We have 11 crystals that contain manganese and want one with an elastic constant C33 of 217.8 GPa, give or take 10.0 GPa. The elastic constant C33 is calculated with PBE, using VASP 6.6.1, for one crystal at a time. From earlier calculations we already know the formation energy of every candidate. These values are collected in the following table.

```
candidate,structure,formation energy (eV/atom)
MnWAs,P4/nmm,0.15
MnAl,P4/mmm,-0.28
MnIr,P4/mmm,-0.25
Mn6Ga2CN,P4/mmm,-0.24
Nb2Mn,P-3m1,0.05
Nb2MnCoSb2,R3m,-0.32
MnAlNiPd,P4mm,-0.45
Li2MnCoP2,P-4m2,-0.69
MnCdS2,P-3m1,-0.47
MnNi,P4/mmm,-0.04
MnZnSO,P3m1,-0.97
```

Among crystals that contain manganese, a higher formation energy has mostly gone with a higher elastic constant C33 in earlier results. This tells us where to look first.

Our first calculation is for MnAlNiPd, with a result of 155.2 GPa. The result is below the target, so the next candidate should have a higher formation energy. We take MnAl, whose formation energy is -0.28 eV/atom, and get 145.9 GPa. With MnAl, the result moved away from the target although the formation energy pointed the other way. We take this into account and go on. Since we are below the target, we move to a higher formation energy. The candidate is MnNi (-0.04 eV/atom), and it gives 140.6 GPa. Here the rule of thumb fails: MnNi takes us further from the target. The formation energy alone does not decide the result, but we continue. Since we are below the target, we move to a higher formation energy. The candidate is MnWAs (0.15 eV/atom), and it gives 408.8 GPa. A linear estimate from the last two results points to a formation energy near 0.01 eV/atom. The closest remaining candidate is Nb2Mn (0.05 eV/atom), which gives 220.1 GPa. This crystal meets the target of 217.8 GPa within the tolerance, so it is the one we were looking for. The search took five runs.